We have 8 films with (10-10) faces that contain germanium and want one with a maximum atomic spin moment of 3.59 μB, give or take 0.06 μB. The maximum atomic spin moment is calculated with PBEsol, using the unnamed code, for one crystal at a time. Before starting, it helps to look at what is already known. The density of states near the Fermi level of each candidate has been calculated before and is given below.

```
candidate            crystal structure                     film  DOS within 0.2 eV of the Fermi level (states/eV per atom)
HfFeGe(10-10)                    P-62m                   11.2 Å                                                        0.8
Mn5Ni2Pd3Ge5(10-10)                  –  10 Å, Ni at the surface                                                        0.5
MnPdGe(10-10)                    P-62m                   16.2 Å                                                        0.4
Fe2Co3Ge(10-10)                  P-3m1                   10.3 Å                                                        0.7
TiCoGe(10-10)                    P-62m                    5.3 Å                                                        1.1
Hf2Mn5Pd3Ge5(10-10)                  –  10 Å, Hf at the surface                                                        0.7
HfMnGe(10-10)                    P-62m                    5.7 Å                                                        0.9
Mn5Pd3Pt2Ge5(10-10)                  –  10 Å, Pt at the surface                                                        0.5
```

For films with (10-10) faces that contain germanium, earlier results give a useful rule: the density of states near the Fermi level and the maximum atomic spin moment mostly move in opposite directions, so a higher density of states near the Fermi level points to a smaller maximum atomic spin moment. We let this guide the search. We start with Hf2Mn5Pd3Ge5(10-10). Its maximum atomic spin moment is 3.25 μB. Since we are below the target, we move to a lower density of states near the Fermi level. The candidate is Mn5Ni2Pd3Ge5(10-10) (0.5 states/eV per atom), and it gives 3.58 μB. This crystal meets the target of 3.59 μB within the tolerance, so it is the one we were looking for. The search took two runs.